Searching crystals with the wurtzite structure for a target elastic constant C44

The task is to find which of 9 crystals with the wurtzite structure has an elastic constant C44 of 23.65 GPa, to within 0.80 GPa. We work through the candidates one by one. The calculations use PBE+D3 in GPAW. Below is the volume per atom of each candidate. These numbers are from earlier calculations.

| candidate | volume per atom (Å³) |
|---|---|
| GaSb | 29.30 |
| GaAs | 23.49 |
| AlAs | 23.18 |
| CdTe | 34.46 |
| CdSe | 28.37 |
| InSb | 35.15 |
| ZnS | 19.50 |
| AlSb | 29.53 |
| ZnTe | 28.30 |

Earlier results for crystals with the wurtzite structure show a trend. Those with a larger volume per atom mostly have a lower elastic constant C44. I used this to choose the next candidate. For InSb, the first candidate, we get 16.36 GPa. The result is below the target. The next candidate should have a smaller volume per atom. We choose AlSb, at 29.53 Å³. It gives 23.33 GPa. The target is met by AlSb, at 23.33 GPa. In total we made two runs.